Sought here is the share of Mn replaced by Li that gives MnBr2 (sheet) a maximum gap near the Fermi level of 1.25 eV within 0.02 eV. The values come from PBE in VASP. Runs are possible only at 0, 8.33, 14.29 and 25 %.

First run: 8.33 %, giving 1.52 eV. With the value above target and no direction yet known, a run at 25 % follows and yields 1.25 eV. This falls within the tolerance, so the search for 1.25 eV ends with two runs.